Searching crystals that contain sulfur for a target density

We screen 9 crystals that contain sulfur for a density of 5.18 g/cm³, with a tolerance of 0.08 g/cm³. Each calculation uses MS2 in VASP and treats a single candidate.

The mean atomic mass is already known for every candidate, as listed below.

| candidate | mean atomic mass (u) |
|---|---|
| ZnS (R3m) | 48.7 |
| CsBiS2 (R-3m) | 101.5 |
| KNbS3 (R3m) | 45.6 |
| HgPb5Te3S3 (P3m1) | 143.0 |
| MnS (R-3m) | 43.5 |
| Cd4TeSeS2 (Cm) | 90.0 |
| SnS2 (I-42d) | 60.9 |
| Rb2Y2S3O (Pm) | 57.6 |
| CoCu2SnS4 (Fmm2) | 54.1 |

Earlier results for crystals that contain sulfur show that a higher mean atomic mass mostly goes with a higher density. This trend guides the choice of candidates.

Our first candidate, KNbS3, yields 3.18 g/cm³.

The value lies below the target, so we move to a higher mean atomic mass. CsBiS2 has 101.5 u and gives 5.53 g/cm³.

A straight line through the last two results puts the target at a mean atomic mass of about 93.2 u. Among the remaining candidates, Cd4TeSeS2 comes nearest, at 90.0 u. It gives 5.28 g/cm³.

The result is too high. We therefore pick a crystal with a lower mean atomic mass: SnS2, at 60.9 u. It gives 3.50 g/cm³.

The search ends without a match. The results so far and the search rule place the wanted crystal at a mean atomic mass between 60.9 u and 90.0 u. No untried candidate has a mean atomic mass in that range. The closest result was that of Cd4TeSeS2, at 5.28 g/cm³.